Calculations with HSE06 in the unnamed plane-wave code, done one candidate at a time, are used to find which of 12 crystals of space group Pm-3m that contain oxygen has a density of states near the Fermi level of 0.634 states/eV per atom within 0.010 states/eV per atom. The geometries used here come from an earlier relaxation with r2SCAN.

The mean atomic mass of each candidate is already known:

| candidate | mean atomic mass (u) |
|---|---|
| Ca3MgO | 32 |
| Sc3InO | 53 |
| Sr3MgO | 61 |
| Ba3MgO | 90 |
| Ti4O | 41 |
| Sr3ZnO | 69 |
| La3ZrO | 105 |
| Zr4O | 76 |
| Ca3ZnO | 40 |
| Hf4O | 146 |
| Sc3GaO | 44 |
| Ba3ZnO | 99 |

In earlier results for crystals of space group Pm-3m that contain oxygen, crystals whose mean atomic mass is higher mostly had a higher density of states near the Fermi level. The search follows this rule within the family. The first candidate is Sc3InO, with a density of states near the Fermi level of 0.528 states/eV per atom. The value is below the target. A candidate with a higher mean atomic mass, Sr3ZnO at 69 u, gives 0.636 states/eV per atom. That value meets the target of 0.634 states/eV per atom, so this crystal is the one looked for.